The task is to find, among 14 crystals of space group Cmc2_1, one whose band gap is 0.74 eV within 0.10 eV. The band gap comes from PBEsol calculations in Quantum ESPRESSO 7.5, run for one candidate at a time. Earlier calculations give the formation energy for every candidate, listed below.

| candidate | formation energy (eV/atom) |
|---|---|
| MgZnCd2O4 | -1.53 |
| ScB2N3 | -1.15 |
| Li2AgI3 | -1.03 |
| Li2La2Si2Pb | -0.53 |
| BaSrSi2N4 | -1.31 |
| MgCd3O4 | -1.42 |
| YAl2N3 | -1.54 |
| Ba2PbAs2 | -0.85 |
| Hf2N2O | -2.10 |
| Ga4CO4 | -1.38 |
| TaAlO4 | -2.77 |
| BaSnPbO4 | -1.86 |
| Ti2SeN2 | -1.23 |
| ScTaO4 | -3.15 |

Earlier results for crystals of space group Cmc2_1 show that those with a higher formation energy mostly have a smaller band gap. That guides the choice of the next candidate. The first candidate is Ba2PbAs2, with a band gap of 0.20 eV. The result is below the target, so I moved to a crystal with a lower formation energy, namely ScB2N3 at -1.15 eV/atom. It gives 0.70 eV. That is within the tolerance, so this crystal is the one being looked for.